Which of the crystals of four elements has the wanted effective electron mass?

Using GPAW 26.7.0 with r2SCAN, candidates from 15 crystals of four elements are calculated one by one until the effective electron mass matches 0.120 mₑ within 0.030 mₑ.

Before starting, look at the band gap of the candidates, which earlier calculations provide:

| candidate | structure | band gap (eV) |
|---|---|---|
| SrAl2B2O7 | R32 | 5.3 |
| YScIn2N4 | I-4m2 | 1.6 |
| AlCdS2Cl | P2/m | 1.8 |
| LiGa3As2Se2 | P-4m2 | 1.2 |
| Sc3AlInN5 | Imm2 | 1.3 |
| AlB3P2N2 | Imm2 | 1.2 |
| BaTiSO2 | P4/mmm | 0.9 |
| MgCdSi2P4 | I-4 | 1.7 |
| Sc2Al3InN6 | C2/m | 2.7 |
| SrHfAl2O6 | P4/mmm | 2.6 |
| Cs2Tl2Br3Cl3 | Fmm2 | 0.9 |
| Cu2AgPSe4 | I-42m | 0.5 |
| CaHfAl2O6 | R32 | 4.5 |
| Mg2PbTe2Se | Imm2 | 1.6 |
| ZrBN2Cl | I-4m2 | 3.0 |

The choice is guided by earlier results for crystals of four elements, where a larger effective electron mass is mostly found together with a larger band gap.

First, AlCdS2Cl is calculated, giving 0.279 mₑ.

The result is too high, so the search moves to a smaller band gap. For LiGa3As2Se2, with 1.2 eV, the value is 0.114 mₑ.

This crystal matches the target of 0.120 mₑ within the tolerance, so it is the one we were looking for.